**BaSnS2 (P2_1/c): matching a target mean nearest-neighbour distance through the strain along [010] under uniaxial stress**

For BaSnS2 (P2_1/c), we looked for the strain along [010] under uniaxial stress at which the mean nearest-neighbour distance was 2.7119 Å, give or take 0.0001 Å. We ran r2SCAN in the unnamed code at one setting after another. We restricted ourselves to -1, 0, +1 and +2 %, because no calculations could be carried out at any other setting.

We began with a run at 0 %, which gave 2.7098 Å. At this point the value was too low. We knew that stretching a crystal usually moves its atoms apart, so we chose +2 % as the next setting, on the side that this pointed to. It gave 2.7118 Å. That was close enough, and the search ended here.